# Among bismuth-doped crystals that contain sulfur, a crystal with a given substitution energy

One at a time, 12 bismuth-doped crystals that contain sulfur are calculated with rVV10 in the unnamed code until one shows a substitution energy of 1.389 eV, within 0.200 eV.

Earlier calculations provide the change in volume per atom for every candidate, as collected in the following table.

| candidate | crystal structure | defect | change in volume (%) |
|---|---|---|---|
| As2S3 | P2_1/c | Bi-doped, cell of 40 atoms | 0.952 |
| HfS3 | P2_1/m | Bi-doped, cell of 32 atoms | 2.609 |
| SiS2 | P2_1/c | Bi-doped, cell of 36 atoms | 3.818 |
| HfWTe2S2 | P3m1 | Bi-doped, cell of 24 atoms | 0.751 |
| Pt5Se8S2 | Cm | Bi-doped, cell of 30 atoms | 3.169 |
| PdGeS3 | C2/m | Bi-doped, cell of 30 atoms | 2.434 |
| NbWS4 | P-6m2 | Bi-doped, cell of 24 atoms | 4.294 |
| Ga3Se2S | P3m1 | Bi-doped, cell of 36 atoms | 2.525 |
| GeSb4Te6S | P-3m1 | Bi-doped, cell of 36 atoms | 0.451 |
| Mo2Te3S | P3m1 | Bi-doped, cell of 24 atoms | 0.453 |
| Ge4TeSeS2 | Pm | Bi-doped, cell of 32 atoms | 0.510 |
| VPt3S8 | P-3m1 | Bi-doped, cell of 36 atoms | 3.657 |

For bismuth-doped crystals that contain sulfur, earlier results indicate that the substitution energy is mostly higher where the change in volume per atom is larger. The search uses this as a guide. The search starts with Bi-doped HfS3, which gives 4.303 eV. Too high a result calls for a smaller change in volume per atom, and Bi-doped GeSb4Te6S, with 0.451 %, gives -0.229 eV. Taking a straight line through the last two results, a change in volume per atom of about 1.221 % should meet the target. This makes Bi-doped As2S3, at 0.952 %, the next choice, and it gives -0.236 eV. With Bi-doped As2S3, the result moved further from the target, against the guide, so the change in volume per atom alone does not settle the matter. The search goes on. With the result below the target, Bi-doped PdGeS3 is chosen for its larger change in volume per atom of 2.434 %. It gives 1.412 eV. The crystal thus meets the target within the tolerance, and the search ended.